### Searching over the biaxial strain in the (100) plane for a wanted density in Al2Ga6P7N (Pm)

At which biaxial strain in the (100) plane does the density of Al2Ga6P7N (Pm) reach 3.748 g/cm³, within 0.009 g/cm³? Calculations with PBE in VASP 6.6.1 should answer this. Calculations can be done at -1.6, -0.8, 0, +0.8 and +1.6 % and at no other setting.

The search begins at -0.8 %, with a result of 3.776 g/cm³. So far the result is too high. We know that stretching a crystal usually lowers its density. That points to +0.8 %, which gives 3.691 g/cm³. A straight line through the last two runs reaches the target at about -0.27 %. The nearest available setting is 0 %, which gives 3.733 g/cm³. No setting meets the target. -0.8 % and 0 % are neighbours, and 3.748 g/cm³ lies between their results, but neither is within the tolerance. The closest is 0 %, at 3.733 g/cm³. A straight line between the two reaches 3.748 g/cm³ at about -0.28 %.